Target: lattice parameter a of H3C4S2NO (P-1) equal to 4.4363 Å (tolerance 0.0100 Å). Varied: pressure. Method: rVV10, the unnamed code. No runs are provided outside the set 0, 2, 4 and 6 GPa.

Starting value: 4.7317 Å at 0 GPa. The current value is too high. Since pressure usually shortens the lattice parameters, the next setting is 4 GPa, which gives 4.4912 Å. Right direction, insufficient step. Next run at 6 GPa: 4.4363 Å. This is within the tolerance, and the search ends.

The runs described above are listed below in the order in which they were made.

| pressure (GPa) | a (Å) |
|---|---|
| 0 | 4.7317 |
| 4 | 4.4912 |
| 6 | 4.4363 |